Using r2SCAN in VASP 6.6.1, we look for the share of S replaced by Te at which PbS (rock salt) reaches a longitudinal speed of sound of 3.73 km/s, allowing a deviation of 0.03 km/s. It is worth keeping in mind that the runs are limited to a fixed set of settings, namely 0, 25, 50, 75 and 100 %.

The search begins at 25 %, where the value is 3.52 km/s. This value lies below the target. One run alone does not tell us in which direction to go, so we try 75 % next and obtain 3.25 km/s. That step went in the wrong direction. A run on the other side, at 0 %, yields 3.72 km/s. At 0 % the result is 3.72 km/s, which meets the target of 3.73 km/s after three runs.